Goal of this search: a mean nearest-neighbour distance of 2.4295 Å for Si5Sn (I-4m2), with a tolerance of 0.0008 Å. The setting varied is strain along [100] under uniaxial stress. Calculations use GFN1-xTB in tblite. Each run must use one of the listed settings. These are -3.6, -2.4, -1.2 and 0 %.

First try: 0 %. This gives 2.4401 Å.

Our value is too high. Because stretching a crystal usually moves its atoms apart, the search moves toward -2.4 %. That run gives 2.4294 Å. That is close enough to 2.4295 Å. The search stops after two runs.